## Which of the crystals of space group I4mm reaches the target formation energy

The target is a formation energy of -2.7548 eV/atom, within 0.1000 eV/atom, among 10 crystals of space group I4mm. We evaluate the candidates singly with MACE-MPA-0 in MACE 0.3.16. The table below lists the mean nearest-neighbour distance of every candidate from earlier calculations.

```
candidate	mean nearest-neighbour distance (Å)
HfFeCu6Sb4	2.67
MnFePd	2.62
MgTi2PbO6	1.95
SnPb2SeS2	2.94
SrPBr	2.68
BaTi2PbO6	2.03
TaVWSi6	2.57
GdAl3Cu	2.54
HfTiVN3	2.07
BaIrPbO4	2.20
```

The choice follows a trend in earlier results for crystals of space group I4mm: a larger mean nearest-neighbour distance usually comes with a higher formation energy. For HfTiVN3, the first candidate, we obtain a formation energy of -1.5529 eV/atom. The result exceeds the target. We therefore pick MgTi2PbO6, whose mean nearest-neighbour distance is smaller at 1.95 Å, and obtain -2.6938 eV/atom. The search therefore ends with this crystal after two runs.